The task is to find a crystal with a surface energy of 1.27 J/m² among 10 films that contain copper. A result within 0.04 J/m² counts. We run EAM in LAMMPS, one candidate at a time.

Earlier calculations give the mean nearest-neighbour distance of each candidate. They are listed below.

| candidate | crystal structure | film | mean nearest-neighbour distance (Å) |
|---|---|---|---|
| CuAu(110) | P4/mmm | 10.1 Å | 2.64 |
| ZrTiCu2(110) | P4/mmm | 6.7 Å | 2.67 |
| Al3Cu(010) | C2/m | 7.0 Å | 2.69 |
| AlCuAg(11-20) | R3m | 5.7 Å | 2.59 |
| CoCuAg(11-20) | P3m1 | 6.6 Å | 2.51 |
| AlCoCu(11-20) | P3m1 | 6.7 Å | 2.52 |
| CoCu(11-20) | R-3m | 7.5 Å | 2.48 |
| Ni2Cu(100) | I4/mmm | 6.2 Å | 2.49 |
| Co2Cu3(001) | Immm | 18.9 Å | 2.50 |
| CoCu2(001) | I4/mmm | 22.0 Å | 2.53 |

We can use a trend seen in films that contain copper. Those with a larger mean nearest-neighbour distance mostly have a lower surface energy. The first candidate is CoCu(11-20). Its surface energy comes out at 1.99 J/m². Since the value exceeds the target, the next candidate should have a larger mean nearest-neighbour distance. This is CoCu2(001), at 2.53 Å, which yields 1.47 J/m². Too high, so the next pick has a larger mean nearest-neighbour distance. That is AlCuAg(11-20), at 2.59 Å, and it comes out at 1.27 J/m². We have found the crystal we were looking for. The search is over.